For SiO2 (C2), the minimum direct gap is to be brought to 5.783 eV, within 0.004 eV, by choosing the biaxial strain in the (001) plane. Calculations with PBEsol in Quantum ESPRESSO 7.5 at different settings settle the question. Calculations are available only at -2, -1, 0, +1 and +2 %, so the answer has to be chosen from among these settings.

A first calculation at 0 % yields 5.758 eV. The result falls short of the target, and one run cannot tell us which way to go. A second run at +2 % gives 5.679 eV. A linear estimate based on the last two runs gives about -0.6 %. The nearest possible setting, -1 %, yields 5.780 eV. This is within the tolerance, so the search ends here after three runs.